Here it is shown how the biaxial strain in the (0001) plane can be found at which the volume per atom of InTe (P6_3/mmc) equals 33.599 Å³ to within 0.090 Å³. Each run is a calculation with PET-MAD-S 1.6+D3(BJ) in UPET 0.3.1. For this question, the settings at which runs can be carried out are -3.6, -2.4, -1.2 and 0 %, and no others.

A value of 35.422 Å³ is found in the first run, which is made at 0 %. A value that is too high has been obtained. As stretching a crystal usually gives it more volume, the next run is made at -1.2 %. This run yields 34.809 Å³. By a linear estimate through the last two points, about -3.6 % would be needed. The run is therefore made at -3.6 %, the nearest available setting, and gives 33.600 Å³. The required accuracy has been reached, and the search is finished with three runs.

A complete list of the runs, in the order in which they were made, is given below.

| strain (%) | volume per atom (Å³) |
|---|---|
| 0 | 35.422 |
| -1.2 | 34.809 |
| -3.6 | 33.600 |